Goal: a maximum zone-centre phonon frequency without LO shift of 251 cm⁻¹ (within 1 cm⁻¹) for TiPtGe (half-Heusler), to be reached by adjusting the biaxial strain in the (111) plane. All runs used PBEsol in the unnamed plane-wave code. We could run the calculations at -1, -0.5, 0, +0.5 and +1 %, and at no other settings.

Started at 0 %. Result: 247 cm⁻¹.

Too low. With only one point the direction was not known, so a second run followed at -1 %, giving 255 cm⁻¹.

Fitting a straight line to the last two runs gave about -0.50 %. The closest setting on hand, -0.5 %, was run next and gave 251 cm⁻¹.

That met the target within the tolerance. The search was closed after three runs.